## Thickness of a film with (001) faces and the mean nearest-neighbour distance of MnAu2 (I4/mmm)

In this example, runs with PET-OMat-S in UPET are made at different settings of thickness of a film with (001) faces until the mean nearest-neighbour distance of MnAu2 (I4/mmm) lies within 0.0009 Å of 2.7872 Å. For this question, the available settings are 4.3, 8.7, 13 and 17.4 Å only.

A first calculation at 4.3 Å gives 2.8071 Å.

An extreme setting was used first, and the value it produced is above the target. Because no setting lies further out, the search proceeds inward to 13 Å, which gives 2.7895 Å.

The direction was right, but the value is still short of the target. A run further along, at 17.4 Å, gives 2.7872 Å.

This meets the target of 2.7872 Å within the tolerance. The search is complete.